Search among crystals of the NiAs type for a target lattice parameter a

This search looks among 10 crystals of the NiAs type for a lattice parameter a of 4.213 Å, within 0.050 Å, calculating one candidate at a time with vdW-DF-C09 in SIESTA. Each candidate's mean atomic mass is known beforehand and shown in the table below.

```
candidate  mean atomic mass (u)
SiC                       20.05
BN                        12.41
MnTe                      91.27
MgO                       20.15
MgSe                      51.64
PdTe                     117.01
TiN                       30.94
CoSe                      68.95
MgS                       28.18
PdBi                     157.70
```

For crystals of the NiAs type, earlier results indicate that the lattice parameter a is mostly larger where the mean atomic mass is higher, which informs the choice of candidate.

For the first candidate, SiC, the result is 2.877 Å. Since the result is too low, PdTe is chosen for its higher mean atomic mass (117.01 u). It gives 4.195 Å. That value lies within the tolerance, and the search among crystals ends here after two runs.